Among 12 crystals of space group C2/m, a crystal with a transverse speed of sound of 3.5 km/s, within 0.1 km/s, is sought. Candidates are calculated one after another with SevenNet-0, using SevenNet.

The following table gives, for each candidate, the mean nearest-neighbour distance taken from earlier calculations.

```
candidate      mean nearest-neighbour distance (Å)
Co3NiCu2                                    2.4812
Ta2SO4                                      1.9826
Mg5CuO6                                     2.0694
Sr2SiN2Cl2                                  2.2942
Mg5Cu2O7                                    2.1141
Li3AlGa2S6                                  2.4871
Ba2SrCaCu4Bi4                               2.9674
ZrHfTi4N6                                   2.1606
Hf2Ta3C5                                    2.2444
Hf6SiSnO16                                  2.0117
Hf6TaNbC8                                   2.2903
La8TeSe2SO8                                 2.5454
```

In earlier results for crystals of space group C2/m, the mean nearest-neighbour distances and transverse speeds of sound mostly move in opposite directions: a larger mean nearest-neighbour distance goes with a lower transverse speed of sound. The search draws on this.

The search starts with Hf2Ta3C5, for which the calculation gives 3.1 km/s.

This is below the target, so a crystal with a smaller mean nearest-neighbour distance is taken next. The choice is Mg5Cu2O7, whose mean nearest-neighbour distance is 2.1141 Å, and it gives 3.4 km/s.

The result matches the target of 3.5 km/s within the tolerance, so this crystal is the one sought, found after two runs.